Tuning the band gap of AlN (wurtzite) through the biaxial strain in the (0001) plane

Our aim is to find the biaxial strain in the (0001) plane at which AlN (wurtzite) has a band gap of 5.898 eV, within 0.040 eV. To this end we carry out a series of G0W0@LDA calculations in ABINIT. All crystal structures had first been relaxed with PBE, and the calculations were then carried out on those structures. In answering this, we are restricted to the settings at which a run can be made, namely -2, -1, 0, +1 and +2 %.

Starting at +2 %, we obtain 5.207 eV. The first run was made at one end of the range of settings, and its value came out too low. Only settings on one side of it are left to try, so we turn next to +1 %, which gives 5.431 eV. A straight line through the last two runs reaches the target at about -1.1 %. The nearest available setting is -1 %, which gives 5.886 eV. This meets the target of 5.898 eV within the tolerance, which brings the search to an end.